Which of the crystals of space group R3 reaches the wanted band gap

Among 11 crystals of space group R3, which has a band gap of 0.76 eV, within 0.09 eV? To find out, we calculated the band gap of one candidate at a time with revPBE in SIESTA 5.4.2. The table below lists the mean atomic mass of each candidate, which is already known.

| candidate | mean atomic mass (u) |
|---|---|
| AlGa3O6 | 33 |
| Ga3InO6 | 42 |
| AlGa2InO6 | 38 |
| Li2NbBiO6 | 41 |
| ScGa3O6 | 35 |
| Na2TaNbO6 | 42 |
| NaLiTaNbO6 | 40 |
| Li2TaNbO6 | 38 |
| Ga2InP3 | 58 |
| Ni4Si3Ge | 49 |
| KLiTa2O6 | 50 |

Among crystals of space group R3, a higher mean atomic mass mostly goes with a smaller band gap, according to earlier results. This guides which candidate to try next.

1. We started with Ga3InO6, which gives 1.59 eV.
2. Too high a value calls for a higher mean atomic mass. The next candidate is KLiTa2O6, at 50 u, and it gives 2.67 eV.
3. For KLiTa2O6, the value moved away from the target instead of toward it. Clearly the mean atomic mass is not the only factor, but the search goes on. Since the result is too high, we moved to a higher mean atomic mass and calculated Ga2InP3 (58 u), obtaining 0.76 eV.

With this result, the crystal is identified after three runs.